The mean nearest-neighbour distance of ZrAl3 (I4/mmm) is to be brought to 2.803 Å, with a tolerance of 0.008 Å, by varying the pressure. All values are obtained from r2SCAN calculations in VASP 6.6.1. The settings at which a calculation may be performed are restricted to 0, 5, 10 and 15 GPa.

A first run is made at 15 GPa, and a value of 2.730 Å is obtained. It is known that pressure usually brings the atoms closer together. With the current value too low, the setting is therefore moved to 5 GPa, and 2.789 Å is obtained. As the previous step was correct in direction but short of the target, the next run is made at 0 GPa, giving 2.828 Å. No setting meets the tolerance. The neighbouring settings 0 GPa and 5 GPa give results on either side of 2.803 Å, and the nearer of them, from 5 GPa, is 2.789 Å. Linear interpolation between the two places the target at about 3.2 GPa.